A search among crystals of space group C222 that contain oxygen for a chosen minimum direct gap

This search aimed to find, among 11 crystals of space group C222 that contain oxygen, one whose minimum direct gap came within 0.10 eV of 3.20 eV. Each candidate was calculated in turn with PBEsol using GPAW 26.7.0. Prior to these calculations, PBE had been used to relax the crystal structures.

The mean atomic mass of each candidate was already known and is listed in the following table.

| candidate | mean atomic mass (u) |
|---|---|
| Zr2HfTiO8 | 45 |
| Si2SnO6 | 30 |
| Ge2SnO6 | 40 |
| HfSi2O6 | 37 |
| Si2CO6 | 18 |
| Si2GeO6 | 25 |
| ZrHf2TiO8 | 52 |
| TiSi2O6 | 22 |
| Ti2GeO6 | 29 |
| Y2TaNbO8 | 48 |
| Zr2GeO6 | 39 |

Earlier results for crystals of space group C222 that contain oxygen showed that those with a higher mean atomic mass mostly had a smaller minimum direct gap, and this guided the choice of candidates.

For the first candidate, Zr2HfTiO8, the calculation gave a minimum direct gap of 2.94 eV. The value fell short of the target, and Ge2SnO6, whose mean atomic mass of 40 u was lower, was calculated next. It gave 2.34 eV. Contrary to the rule of thumb, Ge2SnO6 moved the result away from the target. The mean atomic mass evidently did not decide the outcome on its own, and the search went on. To bring the value up, the search moved to a lower mean atomic mass: Si2SnO6, with 30 u, gave 3.15 eV. This crystal therefore matched the target of 3.20 eV, and the search was complete after three runs.